This search looks for the strain along [11-20] under uniaxial stress that gives WSeS (P3m1) a band gap of 1.281 eV, within 0.010 eV. Each run is a calculation with GFN1-xTB in tblite. Runs were possible at a fixed set of values, namely -1.5, -0.75, 0, +0.75 and +1.5 %.

At +0.75 %, the first calculation yields 1.208 eV. The value is too low. One run cannot tell us the direction, so we try +1.5 % next. The result is 1.143 eV. Drawing a straight line through the last two results points to about -0.09 %. The closest setting we can use is 0 %. It gives 1.275 eV. The value falls within the tolerance. With three runs, the search is complete.